TaCrSe2S2 (P3m1): the biaxial strain in the (0001) plane that gives a volume per atom of 18.815 Å³ within 0.050 Å³ is sought. Each run uses rev-vdW-DF2 in Quantum ESPRESSO 7.5. Only -1.5, -0.75, 0, +0.75 and +1.5 % are open for calculation.

At 0 % the result is 19.051 Å³.

Current result: too high. Because stretching a crystal usually gives it more volume, −1.5 % is the setting to try next. The run gives 18.599 Å³.

Straight-line estimate: −0.78 %. Next run at −0.75 %, the nearest available, returns 18.839 Å³.

This result is close enough to 18.815 Å³, and the search ends.